At which shear strain between [1-100] and [11-20] does the mean nearest-neighbour distance of GaN (wurtzite) come to 1.942 Å, within 0.001 Å? Calculations with PET-MAD-S 1.6, run in UPET, are used to find out. The settings open to calculation are limited to 0, +2.25, +4.5 and +6.75 %.

The search begins at +6.75 %, which gives 1.935 Å. With the first result too low at an end of the range, only one side of the settings was left to try. Setting +2.25 % came next and yielded 1.942 Å. As this is within the tolerance around the target, the search ends.